Calculations with PBEsol, run in VASP, are used to locate the biaxial strain in the (100) plane at which the volume per atom of Co2PtIr (I-4m2) comes to 12.63 Å³, with a tolerance of 0.01 Å³. Calculations are available at -1, -0.5, 0, +0.5 and +1 % and at no other settings.

Starting at 0 % gives a value of 12.51 Å³. So far the result is too low. It is known that stretching a crystal usually gives it more volume, and this points the search toward +1 %. The value there is 12.63 Å³. Since this falls within the tolerance, the search is complete.